To find which of 10 films that contain copper reaches a net spin moment per atom of 0.46 μB, to within 0.02 μB, the candidates go through r2SCAN calculations in VASP 6.6.1 one at a time. The structures themselves come from an earlier relaxation with PBE.

The following table lists the density of states near the Fermi level of the candidates, known from earlier calculations.

| candidate | crystal structure | film | DOS within 0.2 eV of the Fermi level (states/eV per atom) |
|---|---|---|---|
| CoCu(11-20) | R-3m | 7.5 Å | 0.62 |
| Co3Cu2(001) | Immm | 6.3 Å | 0.69 |
| CoNiCu(110) | I4mm | 8.8 Å | 0.85 |
| CoNiCuSn(010) | P2_1/m | 4.3 Å | 0.69 |
| NiCuRu(110) | I4mm | 7.3 Å | 1.02 |
| Na2CuO2(010) | Immm | 9.1 Å | 0.11 |
| Al3Co5Cu5Sn2(100) | – | 7 Å, Sn at the surface | 0.59 |
| Co2Cu4Ag(100) | C2/m | 15.8 Å | 0.55 |
| AlCoCu(110) | half-Heusler | 3.9 Å | 0.55 |
| Al2CoCuRu2(100) | Cmmm | 8.2 Å | 0.81 |

Earlier results for films that contain copper show that those with a higher density of states near the Fermi level mostly have a larger net spin moment per atom. This guides the choice of the next candidate.

1. First up is CoNiCu(110), which gives 0.86 μB.
2. The result is too high. Aiming lower, we pick a candidate with a lower density of states near the Fermi level, namely AlCoCu(110) with 0.55 states/eV per atom, and obtain 0.45 μB.

This crystal meets the target, and the search stops here.